# Finding the biaxial strain in the (001) plane at which Cs2BrCl (P4/mmm) reaches a target maximum zone-centre phonon frequency without LO shift

At which biaxial strain in the (001) plane does the maximum zone-centre phonon frequency without LO shift of Cs2BrCl (P4/mmm) reach 113 cm⁻¹, within 1 cm⁻¹? We answer this with PBEsol calculations in GPAW. We can only run the calculation at 0, +1.2, +2.4 and +3.6 %. No other settings are available.

We begin with 0 % and obtain 122 cm⁻¹. The first run already sat at an end of the range and came out too high. So the search can only move in one direction. We try +2.4 % next. It gives 116 cm⁻¹.

We draw a straight line through the last two results. It meets the target near +3.6 %. We run at +3.6 %, the closest setting, and get 113 cm⁻¹. The result lies within the tolerance of the target value. We stop.